For Nd2TiZnO6 (P4/mmm), we look for the pressure that brings the lattice parameter a to 3.8163 Å, within 0.0040 Å. Each run uses PBEsol in VASP. The settings we can actually compute are 0, 5, 10 and 15 GPa, and that is the full list.

Our first try is at 10 GPa, and it comes out at 3.7883 Å.
Right now we are too low. Here the physics helps: pressure usually shortens the lattice parameters. That points us to 0 GPa, which gives 3.8441 Å.
If we draw a straight line through the last two points, it reaches the target near 5.0 GPa. We run the closest available setting, 5 GPa, and get 3.8142 Å.
This one lands close enough to 3.8163 Å, inside the tolerance, and the search ends.